### On the pressure required for a target basal-plane product of resistivity and mean free path in Ag (hcp)

At which pressure the basal-plane product of resistivity and mean free path of Ag (hcp) reaches 8.059 ×10⁻¹⁶ Ω m², within 0.010 ×10⁻¹⁶ Ω m², is determined below by a series of r2SCAN calculations in the unnamed code. The available runs are restricted to the settings 0, 1.5, 3 and 4.5 GPa.

Starting at 0 GPa, the calculation returns 8.249 ×10⁻¹⁶ Ω m².
Because the initial run was made at the extreme setting and its value was too high, the search could continue in one direction only. At 3 GPa the value is 8.062 ×10⁻¹⁶ Ω m².
At 3 GPa the result is 8.062 ×10⁻¹⁶ Ω m², which meets the target of 8.059 ×10⁻¹⁶ Ω m². The search took two runs.